# A target longitudinal speed of sound among crystals of two elements

The search asks which of 12 crystals of two elements has a longitudinal speed of sound of 3.81 km/s, within 0.20 km/s. The longitudinal speed of sound is calculated with optPBE-vdW in VASP 6.6.1, one candidate at a time. The table below gives the mean atomic mass of each candidate, which was already known before the search began.

```
candidate,structure,mean atomic mass (u)
SrO,rock salt,52
VN,rock salt,32
PbO,rock salt,112
MgO,rock salt,20
MnAl2,P4/mmm,36
CdO,rock salt,64
Mn2Al,I4/mmm,46
MnGa2,P4/mmm,65
BaO,rock salt,77
MnIn2,P4/mmm,95
TiN,rock salt,31
CO,rock salt,14
```

Earlier results for crystals of two elements show that those with a higher mean atomic mass mostly have a lower longitudinal speed of sound, and this guided the choice of candidates. The first candidate is CO, which gives 10.46 km/s. Being above the target, this calls for a higher mean atomic mass. The next candidate is therefore MnIn2, whose mean atomic mass of 95 u leads to 3.82 km/s. This crystal is therefore the one the search was looking for, found after two runs.